We asked at which biaxial strain in its plane the mean nearest-neighbour distance of Mo2Se3S (single layer) reaches 2.489 Å, to within 0.001 Å, and answered this with CHGNet 0.3.0 calculations in the chgnet package. The setting can take only the values 0, +0.75, +1.5 and +2.25 %, and no other values were available for the calculations.

We started at +1.5 %, which gives 2.495 Å. At this point the value is too high. It is known that stretching a crystal usually moves its atoms apart. Following this, we chose 0 %, which gives 2.483 Å. A straight line through the last two runs reaches the target at about +0.75 %. The nearest available setting is +0.75 %, which gives 2.489 Å. That result lies within the tolerance, so the search stops after three runs.

All of the runs described in this section are summarized below, in the sequence in which they were performed.

| strain (%) | mean nearest-neighbour distance (Å) |
|---|---|
| 1.5 | 2.495 |
| 0 | 2.483 |
| 0.75 | 2.489 |